### Target volume per atom of Ti2Ta2NbC5 (R3m): scan over pressure

Calculations with PET-OMat-S in UPET were run for Ti2Ta2NbC5 (R3m) to find the pressure giving a volume per atom of 10.77 Å³, within 0.01 Å³. Only the settings 0, 1.5, 3 and 4.5 GPa were accessible to the calculations.

At 1.5 GPa, the first calculation gave 10.82 Å³. Because pressure lowers the volume per atom, a value that was too high pointed towards 4.5 GPa. The run at 4.5 GPa gave 10.71 Å³. The last two runs, joined by a straight line, pointed to about 2.9 GPa. The next run was therefore made at 3 GPa, the nearest available setting, and gave 10.77 Å³. This was close enough to the target, and we stopped the search at that point.